### Finding a wanted defect formation energy among germanium vacancies

Question: which of 14 germanium vacancies has a defect formation energy of 3.18 eV, within 0.40 eV? The defect formation energy is calculated with MACE-MPA-0 in MACE 0.3.16, one candidate at a time.

The outward shift of the neighbours of every candidate is known from earlier calculations and listed below.

\begin{tabular}{lrrr}
\hline
candidate & crystal structure & defect & mean outward shift of neighbours (Å) \\
\hline
GeH & – & Ge vacancy, sheet, cell of 35 atoms & -2.0 \\
Ge5Sn3 & Amm2 & Ge vacancy (site 3 of 4), cell of 31 atoms & -0.4 \\
Si7Ge & Cm & Ge vacancy, cell of 31 atoms & 0.2 \\
SiGe3O8 & Immm & Ge vacancy (site 1 of 2), cell of 35 atoms & 0.1 \\
Si2Ge3C3 & P3m1 & Ge vacancy (site 2 of 3), cell of 31 atoms & -0.3 \\
FeGe & P6/mmm & Ge vacancy (site 1 of 2), cell of 35 atoms & 0.0 \\
ScNbGe2O8 & I-4 & Ge vacancy (site 1 of 2), cell of 23 atoms & 0.2 \\
SiGe & P6\_3/mmc & Ge vacancy, cell of 31 atoms & -0.2 \\
Si2Ge & P3m1 & Ge vacancy (site 2 of 2), cell of 23 atoms & -0.6 \\
PdPtSiGe & Pmc2\_1 & Ge vacancy, cell of 31 atoms & 0.0 \\
MoSiGe & I4mm & Ge vacancy, cell of 26 atoms & 0.0 \\
Si3Ge5Sn2 & R3m & Ge vacancy (site 5 of 5), cell of 29 atoms & -0.5 \\
Si5Ge7 & Cm & Ge vacancy (site 2 of 7), cell of 23 atoms & -0.2 \\
GeC & P6\_3mc & Ge vacancy (site 2 of 2), cell of 31 atoms & 0.2 \\
\hline
\end{tabular}

The choice is guided by earlier results for germanium vacancies: a larger outward shift of the neighbours has mostly come with a higher defect formation energy.

First candidate: the Ge vacancy in MoSiGe, with a defect formation energy of 1.47 eV.

To go up, the next choice is the Ge vacancy in Si7Ge, whose outward shift of the neighbours of 0.2 Å is larger. It gives 2.90 eV.

That matches the target of 3.18 eV, so this is the crystal sought, found after two runs.